Reaching a chosen mean nearest-neighbour distance in Al3CoCu3 (Imm2) by adjusting biaxial strain in the (100) plane

We want to find the biaxial strain in the (100) plane at which Al3CoCu3 (Imm2) attains a mean nearest-neighbour distance of 2.494 Å, to within 0.001 Å. This is done with a series of calculations using PBEsol in SIESTA 5.4.2. A run is possible at each of 0, +0.75, +1.5 and +2.25 %, and these are the only settings we can use.

Starting at 0 %, we obtain 2.488 Å.

The result up to this point is too low. It is known that stretching a crystal usually moves its atoms apart, so the setting has to be shifted accordingly, and with +0.75 % the calculation gives 2.494 Å. This meets the target of 2.494 Å within the tolerance, and so the search is finished.